How to pick, from crystals of space group R3m, a crystal with a given band gap

Our question is which of 11 crystals of space group R3m has a band gap of 0.60 eV, allowing a tolerance of 0.04 eV. We calculate the band gap with r2SCAN+rVV10+SOC in the unnamed code, one candidate after another.

For each candidate we also know the mean nearest-neighbour distance from previous calculations. These values are collected in the following table.

| candidate | mean nearest-neighbour distance (Å) |
|---|---|
| ReTeS | 2.495 |
| GeBi2Te4 | 3.023 |
| MoTe2 | 2.721 |
| In2GeTe4 | 2.891 |
| Zn4PbTe5 | 2.678 |
| TiSi4C5 | 1.900 |
| Sc2GeTe4 | 2.843 |
| Si4SnC5 | 1.896 |
| Cd2TeSe | 2.687 |
| MoSe2 | 2.528 |
| GeSb2Te4 | 2.966 |

For crystals of space group R3m, earlier results suggest that a larger mean nearest-neighbour distance usually goes together with a smaller band gap. This gives us a useful hint about which candidate to try next. We begin with Si4SnC5, whose band gap comes out as 1.35 eV. The result is too high. Following our rule, we turn to ReTeS, which has a larger mean nearest-neighbour distance of 2.495 Å, and obtain 0.00 eV. Since the result is too low, the next candidate should have a smaller mean nearest-neighbour distance. TiSi4C5, at 1.900 Å, gives 1.12 eV. This is where the search finishes, and it finishes without finding the crystal we wanted. From what we have learned so far, and following the rule behind the search, its mean nearest-neighbour distance ought to fall between 1.900 Å and 2.495 Å. None of the remaining candidates has a mean nearest-neighbour distance in that interval, so no further runs are needed. For reference, the best result came from TiSi4C5, at 1.12 eV.